We search 10 crystals of space group C2 that contain sulfur for a density of 5.31 g/cm³, within 0.06 g/cm³, with one HSE06 calculation in the unnamed plane-wave code per candidate. The table gives the known mean atomic mass of each candidate.

```
candidate      mean atomic mass (u)
Ga2CuAgTe2S2                  78.77
Al2Cu2SeS3                    44.53
La2TaNbS8                     67.35
Li2Al2SeS3                    30.37
Ga2Cu2TeS3                    61.29
Ga2Cu2SeS3                    55.21
Li2In4Bi2SeS3                 88.86
Al2Ag2Se3S                    67.33
Li2Ga2Se3S                    52.79
In2Cu2SeS3                    66.49
```

Earlier results for crystals of space group C2 that contain sulfur show that those with a higher mean atomic mass mostly have a higher density, which guides the choice.

First, In2Cu2SeS3 is calculated, giving 4.94 g/cm³. A higher mean atomic mass should raise the result, so Ga2CuAgTe2S2 (78.77 u) is calculated next, giving 5.34 g/cm³. This result is within tolerance of the target, so this is the crystal sought.